Which of the crystals that contain oxygen has the transverse speed of sound I want?

I look for a transverse speed of sound of 4.77 km/s, within 0.10 km/s, among 10 crystals that contain oxygen. The calculations are done with HSE06 in the unnamed plane-wave code, one crystal at a time.

The table below lists the mean atomic mass of each candidate, which is already known.

| candidate | structure | mean atomic mass (u) |
|---|---|---|
| BaCa3Sb2O | I4mm | 73.9 |
| CaSiO3 | cubic perovskite | 23.2 |
| Zn2SiSnO6 | R3 | 37.4 |
| LaGa2Ag3O6 | C2/m | 58.2 |
| ScAuO2 | R-3m | 68.5 |
| Sr2ZrPdO6 | Fm-3m | 46.9 |
| Zr2N2O | I4/mmm | 45.3 |
| AlMoO4 | Cmmm | 31.2 |
| BaSrAgSbO6 | I-4 | 55.1 |
| CaHgO2 | R-3m | 68.2 |

Among crystals that contain oxygen, a higher mean atomic mass has mostly gone with a lower transverse speed of sound in earlier results, so I let that steer the search.

Starting with Zr2N2O, I get 3.18 km/s. The result is too low. The next candidate should have a lower mean atomic mass, so I take CaSiO3, with 23.2 u, and obtain 6.32 km/s. From a linear estimate based on the last two results, the target should lie near a mean atomic mass of 34.1 u. The closest remaining candidate is AlMoO4 (31.2 u). It gives 5.36 km/s. Drawing a straight line through the two latest points, I expect the target at a mean atomic mass of about 36.1 u. I take Zn2SiSnO6, at 37.4 u, the nearest one left, and obtain 4.20 km/s. So the search finds nothing. My results, read together with the rule behind the search, put the wanted mean atomic mass between 31.2 u and 37.4 u, yet I have no untried candidate in that range. For reference, the closest value was the one for Zn2SiSnO6, 4.20 km/s.